## Matching a required mean nearest-neighbour distance among crystals of space group P4/nmm

Task: find which of 16 crystals of space group P4/nmm has a mean nearest-neighbour distance of 2.87 Å, within 0.02 Å. Mean nearest-neighbour distance is calculated one candidate at a time with PBEsol in VASP.

Mean atomic mass is already known for each candidate:

| candidate | mean atomic mass (u) |
|---|---|
| TiAlN2 | 25.7 |
| SrMnP2 | 51.1 |
| LaMnSi | 74.0 |
| LiCoAs | 46.9 |
| SrAgHS | 57.1 |
| LiPrSO | 49.0 |
| V2Pd | 69.4 |
| NaTlO | 81.1 |
| InAuSb | 144.5 |
| GdBrO | 84.4 |
| ZrSiO | 45.1 |
| CaClF | 31.5 |
| YPt2PbP | 143.4 |
| MoSiGe | 65.6 |
| LaZn2GaAs | 82.9 |
| NaZnP | 39.8 |

Earlier results for crystals of space group P4/nmm show that those with a higher mean atomic mass mostly have a larger mean nearest-neighbour distance. This guides the choice of the next candidate.

TiAlN2 is calculated first and gives 2.03 Å. To raise the value, InAuSb (mean atomic mass 144.5 u, so higher) is tried: 2.87 Å. The target is met within the tolerance, and this crystal ends the search.